There are 9 crystals of four elements to choose from. We want an effective electron mass of 0.64 mₑ, with a tolerance of 0.01 mₑ. SIESTA 5.4.2 computes one candidate at a time with vdW-DF-cx.

From earlier calculations we have the following band gaps.

```
candidate   structure  band gap (eV)
Zn4TeSe2S        Pmm2            1.2
ZnGa4CdO8       F-43m            1.9
Ga3InSe3S        P3m1            0.6
La2AlInO6         R-3            4.0
HfGeSn2O8        Immm            1.0
MgZn4Se2S3        R3m            1.8
Mg3Zn2CdO6         Pm            1.3
Mg4SiSnO8       F-43m            2.9
ScGa2InO6          R3            2.6
```

For crystals of four elements, band gaps and effective electron masses mostly rise together in earlier results. So a larger band gap points to a larger effective electron mass. The choice follows this rule.

Mg3Zn2CdO6 is calculated first. Its effective electron mass is 0.22 mₑ.

The result lies below the target. So we move to a larger band gap. La2AlInO6, with 4.0 eV, gives 0.64 mₑ.

That is the crystal we wanted. The search took two runs.